The task is to find the biaxial strain in the (100) plane at which Ca3Cu2Cl2O4 (I4/mmm) has a strain normal to the plane of -0.68 %, to within 0.10 %, using calculations with PBEsol in VASP. The set of possible settings is fixed: runs can be made at -2, -1, +1 and +2 %, but not at any other value.

As a starting point we take -1 %, and the result is 0.66 %. Since the value is too high and a crystal that is stretched in a plane usually gets thinner across it, there is no need to test settings on the other side. The next run, at +2 %, produces -1.16 %.

The linear estimate based on the last two runs is about +1.2 %. Since +1 % is the nearest setting we have, we run there and find -0.61 %. The result is within the accepted tolerance, so we can stop.